The aim is to find, among 11 crystals of space group P6_3/mmc, one with a mean nearest-neighbour distance of 2.93 Å, within a tolerance of 0.04 Å. The calculations use AM05 in VASP and are done one candidate at a time.

Before the search, we already know the mean atomic mass of each candidate, as listed below.

```
candidate,mean atomic mass (u)
MgMoN2,37.1
MgVN2,25.8
GaN,41.9
NaBr,51.4
C,12.0
CrSi,40.0
Ru2Si,76.7
LiGePb,95.6
LiSnPb,110.9
Ti2Al,40.9
LiSiPb,80.7
```

We rely on a trend seen in earlier results for crystals of space group P6_3/mmc. Those with a higher mean atomic mass mostly have a larger mean nearest-neighbour distance.

We start with CrSi. Its mean nearest-neighbour distance is 2.29 Å. Too low. Moving to a higher mean atomic mass, the search takes Ru2Si, at 76.7 u, which returns 2.46 Å. The value lies below the target. The next candidate, LiSnPb, has a higher mean atomic mass of 110.9 u and yields 3.10 Å. From a linear estimate based on the last two results, the target should lie at a mean atomic mass of roughly 101.8 u. We take LiGePb, whose mean atomic mass of 95.6 u is nearest, and get 2.94 Å. So this is the crystal that was looked for, and no further candidates need to be checked.